## Which biaxial strain in the (001) plane brings TiNbMo2 (Imm2) to the wanted mean nearest-neighbour distance?

At which biaxial strain in the (001) plane does the mean nearest-neighbour distance of TiNbMo2 (Imm2) come to 2.6894 Å, within 0.0020 Å? We run PBE calculations in the unnamed plane-wave code to find out. We restrict the search to -2.25, -1.5, -0.75 and 0 %, since the setup allows runs at these settings only.

The first run, at -1.5 %, gives 2.7077 Å. The last run leaves the value too high. It is known that stretching a crystal usually moves its atoms apart. Accordingly, the next run takes -2.25 %, giving 2.6892 Å. The value is close enough to 2.6894 Å, so no further runs follow.